For ZnCdO2 (P3m1), the strain along [0001] under uniaxial stress is to be found at which the transverse strain equals 0.390 % to within 0.080 %. The question is answered by calculations with PBEsol, using Quantum ESPRESSO. No settings other than -2, -1, +1 and +2 % were considered in the calculations.

The value obtained in the first run, at +2 %, is -0.820 %. The next run used -1 %, which gave 0.427 %. This setting was chosen on the side indicated by physics, since a crystal that is stretched in one direction usually shrinks across it and the preceding value was too low. This value lies within the tolerance, so the search was concluded after two runs.